**Search for the pressure that gives ZrIn2S2N2 (P-6m2) a target volume per atom**

At which pressure does ZrIn2S2N2 (P-6m2) have a volume per atom of 18.657 Å³? A deviation of up to 0.070 Å³ is accepted. The search uses BLYP calculations run in VASP. Runs are possible only at the following settings: 0, 2, 4 and 8 GPa.

At 4 GPa, the first run gives 18.345 Å³. Status: the value is too low. Known relation: pressure lowers the volume per atom. Next setting: 0 GPa. Result: 19.072 Å³. A straight line through the last two runs reaches the target at about 2.3 GPa. The nearest available setting is 2 GPa. It gives 18.689 Å³. With 18.689 Å³, the run at 2 GPa matches the target of 18.657 Å³. No further runs are needed.